# Finding the biaxial strain in the (11-20) plane at which Fe2Ni (CdI2 type) attains a target volume per atom

To find the biaxial strain in the (11-20) plane that gives Fe2Ni (CdI2 type) a volume per atom of 10.91 Å³ within 0.02 Å³, I ran a series of PBEsol calculations with SIESTA 5.4.2. I could run the calculations only at the following settings: -3, -2, -1 and 0 %.

I began at -3 %, which gave 10.62 Å³. The last result was too low, and because stretching a crystal usually gives it more volume, the following run used -2 %. It returned 10.77 Å³. A linear estimate from the last two results puts the target near -1.1 %. I used the closest available setting, -1 %, which gave 10.91 Å³. With this value inside the tolerance, I ended the search, having made three runs.